How the strain along [0001] under uniaxial stress was adjusted to set the birefringence of PbClF (P6_3/mmc)

We searched for the strain along [0001] under uniaxial stress at which PbClF (P6_3/mmc) had a birefringence of -0.007, allowing a deviation of 0.001. All runs used PBE in VASP 6.6.1. We could only run calculations at -1, -0.5, 0, +0.5 and +1 %, so we limited the search to these settings.

The first run, at 0 %, gave -0.001. That was too high. To learn which way the value changed, we ran a second calculation at −0.5 %, which gave -0.004. From the last two points, a straight line gave about −1.00 % for the target. The nearest available setting was −1 %. It gave -0.007. That was close enough, and the search ended here.

For reference, every run from the steps above is collected here in the order it was carried out.

```
strain (%)  birefringence, extraordinary less ordinary index
0                                                     −0.001
−0.5                                                  −0.004
−1                                                    −0.007
```